**Selection from crystals that contain niobium by shear modulus**

Here the question is which of 9 crystals that contain niobium reaches a shear modulus of 37.8 GPa within 5.0 GPa, answered by calculating one candidate at a time with PET-OMat-S in UPET 0.3.1.

Earlier calculations provide the formation energy of each candidate, as given in the table below.

```
candidate           formation energy (eV/atom)
Zr4Nb2C3N3 (P-3m1)                     −1.2112
TiNb5 (P2/m)                            0.0073
NbSi3Ge3C (R3m)                         0.3271
Nb2WMo3 (Cmm2)                         −0.0256
Zr4Nb2C3N3 (Pm)                        −1.2530
TiNbAl3Co3 (P-4m2)                     −0.2841
Ta2NbAl9 (Fmmm)                        −0.3553
TaNbCN (P4/mmm)                        −0.7709
Ta4Nb3MoC6 (Pm)                        −0.5299
```

Among crystals that contain niobium, a higher formation energy has mostly gone with a lower shear modulus in earlier results, and the choice of candidates follows this trend. To begin, Nb2WMo3 is taken, giving a shear modulus of 82.4 GPa. The value lies above the target. The search therefore moves to NbSi3Ge3C, whose formation energy of 0.3271 eV/atom is higher, and obtains 18.4 GPa. Below target. Next is TiNb5, chosen for its lower formation energy (0.0073 eV/atom), with the result 19.3 GPa. At the end of the search, no candidate matched. The results so far, combined with the rule that guided the selection, narrow the expected formation energy to values between −0.0256 eV/atom and 0.0073 eV/atom. No candidate left untried falls within these bounds. The closest result, 19.3 GPa, was obtained for TiNb5 over three runs in total.